Using PBEsol in VASP 6.6.1, we look for the pressure that gives Ag (hcp) a density of 11.026 g/cm³, within 0.020 g/cm³. We are restricted to the settings 0, 1.5, 3 and 4.5 GPa, since these are the only ones for which calculations can be run.

Starting at 0 GPa, we find 10.757 g/cm³. It helps here to recall that pressure raises the density. The value obtained so far is too low, so the next run uses 1.5 GPa, on the side this indicates, and yields 10.889 g/cm³. Drawing a straight line through the last two results, we expect the target at about 3.1 GPa. The closest setting we can use is 3 GPa. It gives 11.015 g/cm³. That is within the tolerance, and the search stops here.